Among 12 crystals that contain ruthenium, we look for a crystal whose density equals 10.8 g/cm³ within 0.2 g/cm³. Each candidate is calculated in turn with PBEsol in VASP 6.6.1. Each candidate's mean atomic mass, known in advance, appears in the table below.

```
candidate	mean atomic mass (u)
Al6Ni3PtRu2 (P4/mmm)	61
Ru5Si3 (Pbam)	74
Nb2NiRuSi2 (R-3m)	67
Zr3VRuMoSi3 (Pm)	67
Co4NiCu2Ru (P2/m)	65
Sc2CuRu (P4/mmm)	64
TaCoNiRu (F-43m)	100
ZrRu2N3 (Immm)	56
Ru2MoCN2 (P3m1)	56
TiNb3Al2Ru6 (P-3m1)	82
CuAgRu (I4mm)	91
TiCo3Ru3Mo (P-4m2)	78
```

The choice follows a trend from earlier results for crystals that contain ruthenium: those with a higher mean atomic mass mostly show a higher density.

A first calculation for TiCo3Ru3Mo gives 10.4 g/cm³. To bring the value up, we select TiNb3Al2Ru6, whose mean atomic mass of 82 u is higher, and obtain 9.4 g/cm³. The calculation for TiNb3Al2Ru6 runs against the rule of thumb and moves away from the target, so factors besides mean atomic mass play a role. We continue. Since the result is too low, the next candidate has a higher mean atomic mass. For CuAgRu (91 u), we obtain 10.9 g/cm³. We reach the target with CuAgRu, at 10.9 g/cm³, after three runs in total.